Let's find the biaxial strain in the (11-20) plane at which the Fermi velocity of NbMoN2 (P-3m1) hits 5.643 ×10⁵ m/s, within 0.030 ×10⁵ m/s. We use FLEUR with WC for each run. These calculations use structures that were relaxed with a different method, PBEsol. Keep in mind that runs are possible only at 0, +1, +2 and +3 %, and at no other setting.

The first run is at +3 %, and it gives 5.528 ×10⁵ m/s.

Since the first run sat at one end of the range and its value was already too low, there is only one direction left to go. So we move to +1 %, which gives 5.868 ×10⁵ m/s.

If we draw a straight line through the last two points, it hits the target near +2.3 %. So we run at +2 %, the closest available setting, and get 5.627 ×10⁵ m/s.

That is within the tolerance of the target, so the search ends here.

The table below lists every run from this section, in the order we ran them.

| strain (%) | mean Fermi velocity (×10⁵ m/s) |
|---|---|
| 3 | 5.528 |
| 1 | 5.868 |
| 2 | 5.627 |